## Adjusting the pressure to bring VGaO4 (Cmmm) to a target lattice parameter c

At what pressure does the lattice parameter c of VGaO4 (Cmmm) reach 2.9270 Å, within 0.0009 Å? To be settled by SevenNet-l3i5 calculations in SevenNet. We are restricted to 0, 5, 10 and 15 GPa. Any other setting cannot be run.

Began at 5 GPa and got 2.9331 Å. The result is too high, and pressure usually shortens the lattice parameters. Moved to 10 GPa accordingly, which gives 2.9273 Å. This is close enough to 2.9270 Å, so the search ends here, after two runs.